A target mean nearest-neighbour distance among crystals that contain iron

This section seeks, among 12 crystals that contain iron, one whose mean nearest-neighbour distance is 2.5869 Å within 0.0200 Å. Each candidate is calculated in turn with MACE-MPA-0 in MACE. For all candidates, the known mean atomic mass is given in the following table.

```
candidate	structure	mean atomic mass (u)
HfCdFe2Re2	Pm	129.2
Fe2Ni5Pt	Cmmm	75.0
Fe2SnPb	P-6m2	109.4
NaFeAs	P4/nmm	51.3
MnFe7Ni5Pt	P4mm	66.7
Al4FeHgSe8	F-43m	71.2
TaFeBi	half-Heusler	148.6
Sc2Zn4FeGe2	I4/mmm	61.4
FeF2	rutile	31.3
HfFe2O4	spinel	50.6
V6FeNi	Pm-3	52.5
FeCo2Ni3Pd2	Pm	70.3
```

Within crystals that contain iron, earlier results show that the mean nearest-neighbour distance is mostly larger where the mean atomic mass is higher. This tendency guides the selection.

1. For NaFeAs, the first candidate, the mean nearest-neighbour distance comes out as 2.5389 Å.
2. To bring the value up, the next candidate is Sc2Zn4FeGe2, whose mean atomic mass is higher at 61.4 u. The result is 2.5924 Å.

This crystal is therefore the one that was sought.